Finding a target effective hole mass among crystals of space group P3m1 that contain nitrogen

The goal is a crystal with an effective hole mass of 0.68 mₑ. A deviation of up to 0.02 mₑ is accepted. There are 9 crystals of space group P3m1 that contain nitrogen to choose from. We calculate them one by one with r2SCAN+rVV10 in VASP 6.6.1. The table below gives the minimum direct gap of every candidate. These values come from earlier calculations.

| candidate | minimum direct gap (eV) |
|---|---|
| ScAl4GaN6 | 3.39 |
| YScAlN3 | 1.91 |
| Al3B5P2N6 | 0.33 |
| ScGa2BN4 | 2.64 |
| Ga2InBN4 | 1.39 |
| ScAlGaN3 | 2.43 |
| YGa2BN4 | 1.98 |
| AlGa2BN4 | 3.06 |
| Al2GaP2N | 0.52 |

Earlier results for crystals of space group P3m1 that contain nitrogen show that those with a larger minimum direct gap mostly have a larger effective hole mass. This guides the choice of candidate. Al3B5P2N6 is calculated first. It gives 0.11 mₑ. Too low. The next candidate should have a larger minimum direct gap. YScAlN3, at 1.91 eV, gives 0.43 mₑ. A linear estimate from the last two results points to a minimum direct gap near 3.14 eV. The closest remaining candidate is AlGa2BN4 (3.06 eV). Its result is 0.81 mₑ. A straight line through the last two results puts the target at a minimum direct gap of about 2.67 eV. Of the crystals left, ScGa2BN4 comes nearest, with 2.64 eV. It gives 0.69 mₑ. This meets the target of 0.68 mₑ, so the search ends here.